### Search over biaxial strain in the (11-20) plane for a chosen minimum direct gap of GeTe (R3m)

The task is to find the biaxial strain in the (11-20) plane at which the minimum direct gap of GeTe (R3m) reaches 0.57 eV, within 0.01 eV. Calculations with PBEsol in GPAW answer this. Calculations are available only at -0.8, 0, +0.8 and +1.6 %.

Run 1 is at 0 % and gives 0.49 eV. The value so far is below the target. The direction of change is not yet known. A second run at −0.8 % gives 0.43 eV.

The last two runs define a straight line. It meets the target at about +1.07 %. The next run is at +0.8 %, the nearest available setting, and gives 0.54 eV. A linear estimate from the last two runs puts the target near +1.24 %. The closest setting that can be used is +1.6 %. The run there gives 0.57 eV. This value is close enough to the target. The search is complete.